# Looking through crystals of space group R-3m to match a required Debye temperature

The task was to find which of 14 crystals of space group R-3m had a Debye temperature of 385.1 K, within 9.0 K. The Debye temperature was calculated with EAM in LAMMPS 22 Jul 2025 for one candidate at a time. The following table gives the mean nearest-neighbour distance of the candidates, which had been calculated earlier.

\begin{tabular}{lr}
\hline
candidate & mean nearest-neighbour distance (Å) \\
\hline
CoNiPt2 & 2.60 \\
FeCoPt2 & 2.61 \\
AgW3 & 2.75 \\
Pt & 2.77 \\
Ag6Au7 & 2.74 \\
Ag5Pt3 & 2.78 \\
Cu3Ag2 & 2.62 \\
Ag3Au2 & 2.86 \\
Co3AgW2 & 2.58 \\
Ni6Pt & 2.49 \\
Fe6CoPt & 2.45 \\
Zr2FeCu3 & 2.59 \\
FeCo2Ni & 2.50 \\
Cu3Pb & 2.60 \\
\hline
\end{tabular}

Since earlier results for crystals of space group R-3m mostly paired a larger mean nearest-neighbour distance with a lower Debye temperature, this was used to decide which candidate to try. First, Fe6CoPt was calculated, giving a Debye temperature of 420.8 K. Since the result was above the target, I moved to a larger mean nearest-neighbour distance and took FeCo2Ni (2.50 Å). This gave 384.6 K. This matched the target of 385.1 K, and the search was stopped.